The task is to find, among 11 crystals that contain lithium, one whose band gap equals 1.063 eV within 0.080 eV. Each candidate is calculated in turn with SIESTA 5.4.2 at the WC level.

The table below lists the candidates together with their formation energy, as obtained in earlier calculations.

| candidate | formation energy (eV/atom) |
|---|---|
| Li2As2C (I4/mmm) | 0.28 |
| Li7AgO4 (P2/m) | −1.43 |
| BaLi2Se2 (I4/mmm) | −1.68 |
| NaLiS2 (P3m1) | −0.96 |
| Li2Ta2P3Cl3 (Amm2) | −0.76 |
| Li2TaNbO6 (C2) | −2.79 |
| LiIn2Pd (Heusler) | −0.47 |
| Li2CrSe2 (P-4m2) | −0.77 |
| LiIn3Pt2 (R3m) | −0.42 |
| Li2PtCl6 (Fm-3m) | −1.07 |
| NaLiTe2 (P3m1) | −0.67 |

The choice is guided by earlier results for crystals that contain lithium, in which the band gap is mostly smaller where the formation energy is higher.

The search is begun with Li2CrSe2, for which 0.000 eV is obtained. Too low a value calls for a lower formation energy, and Li7AgO4, with −1.43 eV/atom, is calculated next, yielding 2.048 eV. A straight line through the last two results puts the target at a formation energy of about −1.11 eV/atom. Of the candidates left, Li2PtCl6 comes nearest, at −1.07 eV/atom. It gives 1.327 eV. By a straight line through the last two points, the target lies near a formation energy of −0.94 eV/atom. NaLiS2, with −0.96 eV/atom, comes closest and gives 1.044 eV. This crystal is accordingly taken as the one that was looked for, and no further crystals are examined.